The task is to find the strain along [001] under uniaxial stress that brings the volume per atom of Sn (diamond) to 34.50 Å³, within 0.02 Å³. Each run is a calculation with PBEsol in GPAW. The allowed settings are -1.6, -0.8, 0, +0.8 and +1.6 %, and no others.

We begin at +0.8 %. The result is 34.77 Å³. We have a value that is too high. It is known that stretching a crystal usually gives it more volume. That points the search toward 0 %. With 0 % we obtain 34.69 Å³. A straight line through the last two runs reaches the target at about -1.90 %. The nearest available setting is -1.6 %. It gives 34.51 Å³. The result agrees with the target 34.50 Å³ within the tolerance. We stop after three runs.